The target is a lattice parameter a of 6.31 Å for Mg2Ge (antifluorite), within 0.01 Å, and the variable to adjust is the pressure. Each run was a calculation with PBEsol in VASP 6.6.1. Only a fixed set of settings was available for the calculations, namely 0, 1.5, 3 and 4.5 GPa, so the answer has to be one of these.

The first run, at 0 GPa, gives 6.36 Å. It is known that pressure usually shortens the lattice parameters. As the result up to this point was too high, this pointed towards 3 GPa, which gave 6.25 Å. The last two runs, joined by a straight line, point to about 1.4 GPa. At 1.5 GPa, the closest setting to that, the value is 6.30 Å. The result is within the tolerance of the target, so the search finished after three runs.